## Finding the share of Zr replaced by Hf that gives ZrSe2 (Pca2_1) the density I want

To find the share of Zr replaced by Hf at which ZrSe2 (Pca2_1) has a density of 7.787 g/cm³ (within 0.100 g/cm³), I ran a series of WC calculations with SIESTA. The calculations can only be done at 0, 25, 50, 75 and 100 %, not at values in between.

Starting at 0 %, the calculation yields 6.102 g/cm³.

The first run used the setting at the very end of the range, and its result was too low, so the search continued with the settings on the only side left, beginning with 50 %. It gave 7.248 g/cm³.

Following a linear estimate based on the last two runs, the target lies near 74 %. The nearest available choice, 75 %, gives 7.831 g/cm³.

That meets the target within the tolerance, so we can stop here.